We searched for the share of As replaced by P that gave Al2SbAs (Pmm2) a lattice parameter a of 4.2517 Å, within 0.0040 Å. The calculations used PBE in SIESTA. Runs were possible only at 0, 33.3, 66.7 and 100 %.

The search began at 33.3 %, which gave 4.2226 Å. The value lay below the target. One run could not tell us which way to move. At 100 %, we got 4.1634 Å. We drew a straight line through the last two results. It hit the target near 1 %. We ran the closest setting, 0 %, and got 4.2517 Å. The target was 4.2517 Å, and this result fell within the tolerance. The search ended.